Locating a wanted ionisation energy among sheets that contain platinum

The task is to find which of 12 sheets that contain platinum has an ionisation energy of 5.5 eV, to within 0.1 eV. Calculations with PBE in VASP 6.6.1 give the ionisation energy of one candidate at a time.

For each candidate, earlier calculations already provide the mean nearest-neighbour distance. The following table summarises these values.

| candidate | mean nearest-neighbour distance (Å) |
|---|---|
| PdPtSe2S2 | 2.302 |
| MnPtSe4 | 2.497 |
| ZrHf2PtS8 | 2.486 |
| Pt3Se4S2 | 2.460 |
| ZrPtS4 | 2.458 |
| PtSeS | 2.454 |
| PtTeS | 2.540 |
| ZrPt2Se2S4 | 2.444 |
| PtPbSe4 | 2.589 |
| PtSnS4 | 2.437 |
| PtSnSe3S | 2.519 |
| PtTe2 | 2.705 |

Earlier results indicate that, within sheets that contain platinum, the ionisation energy is mostly lower where the mean nearest-neighbour distance is larger. This trend guides the selection.

1. For the first candidate, PtPbSe4, the calculation gives 5.3 eV.
2. That is too low, so the next candidate has a smaller mean nearest-neighbour distance: PtSnSe3S, at 2.519 Å. It gives 5.5 eV.

This matches the target of 5.5 eV, and the search stops after two runs.